Among 8 crystals that contain carbon, one with a band gap of 0.88 eV, within 0.20 eV, was sought. Each candidate was calculated in turn with HSE06 in the unnamed plane-wave code. The mean atomic mass was available for all candidates before the search and is shown in the following table.

| candidate | mean atomic mass (u) |
|---|---|
| Be2C (antifluorite) | 10 |
| W2C (P-3m1) | 127 |
| LiC (Immm) | 9 |
| MgC2 (rutile) | 16 |
| KCSN (Pbcm) | 24 |
| Al4C3 (R-3m) | 21 |
| Ca2C (antifluorite) | 31 |
| SiC (zinc blende) | 20 |

Earlier results for crystals that contain carbon showed that those with a higher mean atomic mass mostly had a smaller band gap. This guided the choice of candidates.

KCSN was taken as the first candidate. Its band gap was 5.33 eV.

To bring the value down, a higher mean atomic mass was needed. W2C, with a mean atomic mass of 127 u, came next and gave 0.00 eV.

This was too low, so a crystal with a lower mean atomic mass came next: Ca2C, with a mean atomic mass of 31 u. It gave 0.83 eV.

After three runs, Ca2C gave 0.83 eV, which met the target.